# Al6Pt6W (Cm): finding the right biaxial strain in the (001) plane for a target volume per atom

Task: tune the biaxial strain in the (001) plane until Al6Pt6W (Cm) has a volume per atom of 15.93 Å³, within 0.02 Å³. All runs are PET-OMat-S in UPET 0.3.1. The available settings are limited to -3, -2, -1 and 0 %, and the answer must be sought among these.

Starting point 0 %, result 16.34 Å³. With the value too high and knowing that stretching a crystal usually gives it more volume, we step over to -1 %. That run gives 16.18 Å³. Drawing a straight line through the last two points puts the target near -2.6 %. So next is -3 %: 15.92 Å³. That is within the tolerance, so the search stops here after three runs.